The aim here is to find the biaxial strain in the (0001) plane at which SrMg2N2 (P-3m1) has a volume per atom of 14.144 Å³ to within 0.030 Å³. We address this with r2SCAN in VASP 6.6.1. Runs are available at -0.8, 0, +0.8 and +1.6 % and at no other settings.

At 0 %, the starting point, the result is 14.331 Å³. The value so far is too high. Since stretching a crystal usually gives it more volume, the next run moved to −0.8 %, which gave 14.163 Å³. This is close enough to 14.144 Å³ to satisfy the tolerance, and the search stops at this point.